Using UPET 0.3.1 and PET-OMAD-S, we look for the biaxial strain in the (001) plane at which the calculated density of Ta3Cr3W2N4 (P4mm) equals 13.982 g/cm³, allowing a deviation of 0.030 g/cm³. For this task, the runs have been set up at -1.2, 0, +1.2 and +2.4 % and at no other settings.

As a starting point we take +1.2 %, and the result is 13.746 g/cm³.

Our current result is too low, and we know that stretching a crystal usually lowers its density. This tells us which side of the range to search, and the next run, with -1.2 %, gives 14.210 g/cm³.

A linear estimate from the last two runs puts the target at roughly 0.0 %. The nearest setting available is 0 %, which gives 13.977 g/cm³.

The result is within the accepted tolerance, so we can stop.